**Search among crystals of space group Pmc2_1 for a given density of states near the Fermi level**

Which of 14 crystals of space group Pmc2_1 has a density of states near the Fermi level within 0.02 states/eV per atom of 0.46 states/eV per atom? Candidates are calculated one by one with PBE in CP2K. The calculations use geometries relaxed earlier with PBEsol.

For each candidate, the mean atomic mass is available in advance:

| candidate | mean atomic mass (u) |
|---|---|
| NiPtSiGe | 89 |
| Pd2SiGe | 78 |
| CoNiSi2 | 43 |
| Al2CoCu | 44 |
| NiPdSn2 | 101 |
| ZrTaSi2 | 82 |
| ZrVSi2 | 50 |
| ZrTiSi2 | 49 |
| ZrHfSi2 | 81 |
| TiIrSi2 | 74 |
| ZrNbSi2 | 60 |
| Al2CoNi | 43 |
| MnFeB2 | 33 |
| PdPtGe2 | 112 |

The candidates are crystals of space group Pmc2_1. For such crystals of space group Pmc2_1, earlier results link a higher mean atomic mass with a lower density of states near the Fermi level in most cases. The choice relies on this link. Starting with NiPtSiGe, the result is 0.26 states/eV per atom. The value falls short of the target, so the search moves to a lower mean atomic mass. ZrNbSi2, at 60 u, gives 0.46 states/eV per atom. This is within the tolerance. The search ends after two runs with this crystal.